# Matching a wanted band gap among crystals that contain boron

We have 11 crystals that contain boron and want one with a band gap of 2.57 eV, give or take 0.10 eV. Each candidate gets its own SCAN calculation in VASP. A prior relaxation with PBEsol fixes the crystal structures used here. The search can draw on the mean atomic mass, known for all candidates and listed below.

<table>
<tr><th>candidate</th><th>structure</th><th>mean atomic mass (u)</th></tr>
<tr><td>GaB2SbN2</td><td>Cm</td><td>40.2</td></tr>
<tr><td>Ga3BSb4</td><td>R3m</td><td>88.4</td></tr>
<tr><td>InB2AsN2</td><td>Cm</td><td>39.9</td></tr>
<tr><td>Cu4BN2Cl</td><td>P4/mmm</td><td>41.1</td></tr>
<tr><td>In2B2AsP3</td><td>Pmm2</td><td>52.4</td></tr>
<tr><td>AlB2N3</td><td>P3m1</td><td>15.1</td></tr>
<tr><td>InBSb2</td><td>R3m</td><td>92.3</td></tr>
<tr><td>Li4BN2Cl</td><td>P4/mmm</td><td>12.8</td></tr>
<tr><td>Al2GaBN4</td><td>P3m1</td><td>23.8</td></tr>
<tr><td>B7As2P3N2</td><td>Imm2</td><td>24.7</td></tr>
<tr><td>TiCdB2O6</td><td>R-3</td><td>27.8</td></tr>
</table>

Earlier data on crystals that contain boron suggest that the mean atomic mass and the band gap move apart: a higher mean atomic mass mostly comes with a smaller band gap. The choice of candidates follows this.

InB2AsN2 goes first, with a band gap of 0.66 eV. To raise the value, we try Li4BN2Cl, with a mean atomic mass of 12.8 u, which is lower. It returns 2.60 eV. With that, the search finds its crystal and ends.